### Screening crystals that contain indium by quasiparticle mass enhancement

Target: a quasiparticle mass enhancement of 1.14, within 0.01. Candidates: 9 crystals that contain indium. Each is calculated in turn with PBEsol+DMFT in w2dynamics. The structures used here are r2SCAN relaxations. DMFT describes the paramagnet at 600 K. From earlier calculations, the maximum lasting d-shell moment is known for every candidate:

```
candidate          max. lasting moment of a d shell (μB)
InCuPd2 (Heusler)                                  0.004
InNiSn (I4/mmm)                                    0.042
Zr6In2Ni (P-62m)                                   0.042
In3Ru2Pb (Pmmm)                                    0.104
InNi2Cu (I4/mmm)                                   0.053
In3Ni2Ag (Cmmm)                                    0.064
InCuPd2 (I4/mmm)                                   0.000
LuInCo2 (Pmma)                                     0.910
InNiCu2 (P4/mmm)                                   0.077
```

For crystals that contain indium, earlier results link a larger maximum lasting d-shell moment to a larger quasiparticle mass enhancement in most cases, which helps pick the next candidate.

The search starts with In3Ni2Ag, which gives 1.21.

The last result is too high. A smaller maximum lasting d-shell moment points to InCuPd2 (Heusler) (0.004 μB), which gives 1.01.

The result falls short of the target, so a crystal with a larger maximum lasting d-shell moment follows. InNi2Cu, with 0.053 μB, gives 1.34.

Too high. Next comes InNiSn, with a smaller maximum lasting d-shell moment of 0.042 μB. Result: 1.13.

The result lies within the tolerance, so this is the crystal being sought.